The question addressed here is which of 8 sheets that contain molybdenum reaches an ionisation energy of 5.3 eV, allowing a deviation of 0.1 eV. Candidates were calculated singly with PBEsol in GPAW 26.7.0. Before these calculations, all structures were relaxed with PBE.

The table below gives, for each candidate, the band gap obtained in earlier calculations.

| candidate | band gap (eV) |
|---|---|
| WMo2S6 | 1.601 |
| MoO3 | 1.842 |
| WMoSe4 | 1.453 |
| WMoTe4 | 1.033 |
| MoSe2 | 1.425 |
| Mo3Se2S4 | 1.569 |
| WMoTe2Se2 | 1.235 |
| MoS3 | 1.124 |

Within sheets that contain molybdenum, the band gap and the ionisation energy have mostly risen together in earlier results, those with a larger band gap having a higher ionisation energy. The next candidate is chosen accordingly.

The value obtained for WMo2S6, the starting candidate, is 5.9 eV. The value lies above the target. MoSe2, whose band gap is smaller at 1.425 eV, is therefore calculated next and gives 5.4 eV. The result falls within the tolerance, so this crystal is the one that was looked for, and the search ends after two runs.